The question addressed was which of 12 crystals of space group R-3m that contain sulfur would have a density of 7.1 g/cm³ with a tolerance of 0.1 g/cm³. Calculations with PBEsol in VASP were performed on one candidate at a time.

The following table gives the mean atomic mass of each candidate, which was known before the search began.

```
candidate   mean atomic mass (u)
In2CS                         68
Cs2HgS2O6                     57
ZrSnS2                        69
Cu2S                          53
NbGaS4                        48
BaPb3Se2S2                   123
Mg2SeS                        40
Co3PtSiS2                     66
CsBiS2                       102
NaSbS2                        52
Ti2TeS3                       53
ZnPbS2                        84
```

Earlier work on crystals of space group R-3m that contain sulfur had shown a general tendency for a higher mean atomic mass to accompany a higher density, and the search followed this tendency.

The search began with In2CS, which gave a density of 6.8 g/cm³. As the value fell short of the target, the next candidate was ZrSnS2, whose mean atomic mass was higher at 69 u. The result was 5.3 g/cm³. For ZrSnS2, the result moved in the wrong direction, so the mean atomic mass alone did not determine the outcome. To raise the result, a candidate with a higher mean atomic mass was selected, namely ZnPbS2 (84 u). It gave 6.9 g/cm³. The value lay below the target, so the search moved to a higher mean atomic mass. For CsBiS2, with 102 u, the calculation gave 5.7 g/cm³. Against the expected tendency, CsBiS2 gave a value further from the target, so the mean atomic mass could not account for everything. Being too low, the result led to the choice of BaPb3Se2S2, a crystal with a higher mean atomic mass of 123 u, which yielded 7.1 g/cm³. The value agreed with the target of 7.1 g/cm³, so this crystal was taken as the one sought.